### Finding a crystal with the required mean nearest-neighbour distance among crystals that contain tin

Find which of 12 crystals that contain tin has a mean nearest-neighbour distance within 0.0300 Å of 2.1125 Å. Each candidate is calculated in turn, using CHGNet 0.3.0 in the chgnet package.

For every candidate the mean atomic mass is known in advance:

| candidate | mean atomic mass (u) |
|---|---|
| Ca2TiSnO6 (P4/mmm) | 34 |
| V3Sn (P6_3/mmc) | 68 |
| Sr2ZrTi2SnPb2O12 (I4mm) | 54 |
| Si3Sn (P2/m) | 51 |
| MoSnO4 (Pmn2_1) | 46 |
| Sr2HfSnO6 (P4/mmm) | 57 |
| GeSnO4 (I4_1/a) | 43 |
| Si7Sn (R3) | 39 |
| HfSnTe4 (I-4) | 135 |
| TiCo2Sn (Heusler) | 71 |
| Pd3Sn (Cu3Au type) | 109 |
| SrMnSn (P4/nmm) | 87 |

Among crystals that contain tin, a higher mean atomic mass has mostly gone with a larger mean nearest-neighbour distance in earlier results, and we use this to choose. The calculation for Si3Sn, taken first, gives 2.4341 Å. Above target, so the next candidate has a lower mean atomic mass. This is Ca2TiSnO6, at 34 u, giving 2.1147 Å. We have found the crystal matching 2.1125 Å, after two runs.